At which biaxial strain in the (001) plane does BaSr2Nb3O9 (P4/mmm) reach a volume per atom of 12.93 Å³, within 0.02 Å³? This is determined by calculations with PET-MAD-S 1.6 in UPET. The data set contains runs at -2.25, -1.5, -0.75 and 0 % and at no other settings.

A first calculation at −1.5 % gives 13.08 Å³.

−2.25 % is chosen next. The value so far is too high, and stretching a crystal usually gives it more volume. The run with −2.25 % gives 12.94 Å³.

That lies within the tolerance, so no further runs are made.